**Finding a chosen band gap in one of the crystals of space group P-4m2**

Goal: find among 12 crystals of space group P-4m2 one with a band gap of 1.7 eV within 0.1 eV. Candidates are calculated one after another using r2SCAN+rVV10 in VASP. Before these calculations, the geometries were relaxed with PBE. The table lists the mean atomic mass of all candidates, known beforehand.

```
candidate   mean atomic mass (u)
Al2GaInSb4                  90.7
GeSnC14                     22.5
AlInP2                      50.9
In2SbAs                    106.6
GaIn3Pt2                   134.1
LaNbO4                      49.3
GaAlN2                      31.2
InCuH2O2                    35.4
HfSnO4                      60.2
NbAlO4                      30.6
SiGe3                       61.5
GeSn2C                      80.5
```

Guide for this search: among crystals of space group P-4m2, those with a higher mean atomic mass mostly have a smaller band gap. This comes from earlier results.

The first candidate is SiGe3. Its band gap comes out as 0.4 eV. The result is below the target. GeSnC14 has a lower mean atomic mass (22.5 u) and is tried next. It gives 1.8 eV. This is the crystal the search was for. The search ends.